Search of crystals of three elements for a given bulk modulus

Search across 14 crystals of three elements. Target bulk modulus: 168.7 GPa ± 7.0 GPa. Each candidate is run with MACE-MPA-0 in MACE 0.3.16. Volume per atom of the candidates, from earlier calculations:

```
candidate              volume per atom (Å³)
CdPb2Te3 (P-3m1)                     33.018
Ga2BP3 (P3m1)                        17.677
Mg6CoNi2 (P2)                        17.312
Ga3In2P5 (R3m)                       23.220
CaZnO2 (C2/m)                        12.249
NiCu2Sn (Pm)                         13.837
Ni3Au3Sn2 (Pm)                       16.247
NbV4N5 (R-3m)                         8.992
TaNiSi2 (Pmn2_1)                     13.054
InFeO3 (R32)                         11.941
ScRhSe (half-Heusler)                19.032
AuSnAs (C2)                          26.431
FeNi3Si4 (R3)                        10.938
Zn2TeSe (R-3m)                       21.479
```

The choice follows a trend seen before in crystals of three elements. A larger volume per atom there mostly means a lower bulk modulus. Ga3In2P5 is run first and gives 72.4 GPa. This lies below the target. A crystal with a smaller volume per atom is tried next: NiCu2Sn, at 13.837 Å³. The result is 125.6 GPa. Result too low. Next candidate NbV4N5, volume per atom 8.992 Å³, smaller than before. Result 273.1 GPa. Linear estimate: volume per atom near 12.421 Å³. CaZnO2, at 12.249 Å³, is nearest among those left and gives 111.0 GPa. A straight line through the last two results puts the target at a volume per atom of about 11.090 Å³. Closest remaining: FeNi3Si4 (10.938 Å³), giving 205.6 GPa. The result is above target, so InFeO3, with a larger volume per atom of 11.941 Å³, is next. It gives 167.6 GPa. This crystal is the one the search was looking for.